Screening tantalum vacancies for a target defect formation energy

Which of 13 tantalum vacancies has a defect formation energy of 3.16 eV, within 0.60 eV? This was determined by calculating the defect formation energy of one candidate at a time in SevenNet 0.13.0 with SevenNet-l3i5.

Values of outward shift of the neighbours known from earlier calculations are listed below for each candidate:

| candidate | crystal structure | defect | mean outward shift of neighbours (Å) |
|---|---|---|---|
| NaLiTa2O6 | R3 | Ta vacancy (site 1 of 2), cell of 39 atoms | 0.2 |
| TaSi3C4 | P3m1 | Ta vacancy, cell of 31 atoms | 0.1 |
| Ta4Ru3W | I4/mmm | Ta vacancy, cell of 31 atoms | -0.1 |
| NaLiTaNbO6 | R3 | Ta vacancy, cell of 39 atoms | 0.4 |
| TaNbAl2O8 | Pnc2 | Ta vacancy, cell of 47 atoms | 0.2 |
| TaNbVN3 | P3m1 | Ta vacancy, cell of 23 atoms | 0.1 |
| TaS2 | – | Ta vacancy, sheet, cell of 35 atoms | 0.2 |
| Ta2WMoP4 | Amm2 | Ta vacancy (site 1 of 2), cell of 23 atoms | 0.0 |
| TaNbO5 | Immm | Ta vacancy, cell of 41 atoms | 0.2 |
| TaNbN | P31m | Ta vacancy, cell of 26 atoms | 0.0 |
| TaAl | P4/mmm | Ta vacancy, cell of 31 atoms | 0.0 |
| TaCu | R-3m | Ta vacancy, cell of 31 atoms | -0.1 |
| Ta3CN2 | Pmm2 | Ta vacancy (site 3 of 4), cell of 23 atoms | 0.1 |

Previous results on tantalum vacancies were used as a guide. For these, a larger outward shift of the neighbours has mostly been accompanied by a higher defect formation energy.

Starting with the Ta vacancy in Ta3CN2, a value of 4.38 eV is found. Too high a value is obtained, so the search moves to a smaller outward shift of the neighbours. The Ta vacancy in TaNbN, at 0.0 Å, gives 3.15 eV. The search therefore stops here, since this is the crystal that was sought.